The aim of this numerical experiment is to find, among 13 crystals of space group P-43m, one whose band gap is 2.98 eV within 0.07 eV. The band gap is calculated with rSCAN in GPAW, one candidate at a time. The crystal structures were taken from an earlier relaxation with PBEsol.

Already available for every candidate is the mean atomic mass, listed in the following table.

| candidate | mean atomic mass (u) |
|---|---|
| Hg4TeSe3 | 146 |
| Al3InAs4 | 62 |
| AlIn3Sb4 | 107 |
| Ga3AlN4 | 37 |
| Zn4TeSe3 | 78 |
| HfTi3Ni4Si4 | 56 |
| Hg4Te3Se | 158 |
| Nb4Co4Sn3Pb | 98 |
| Zn4Te3S | 85 |
| Ag4SO | 80 |
| In4SbAs3 | 101 |
| TaCu3Te4 | 110 |
| Nb4Co4SnPb3 | 112 |

The choice of candidate follows a trend seen in earlier results for crystals of space group P-43m: where the mean atomic mass is higher, the band gap is mostly smaller.

We begin with Zn4TeSe3, and the calculation gives 1.61 eV. Because the last result is too low, we move to Ga3AlN4, whose mean atomic mass of 37 u is lower. The calculation yields 2.97 eV. This lies within the tolerance around the target of 2.98 eV, so this crystal is the one sought, found after two runs.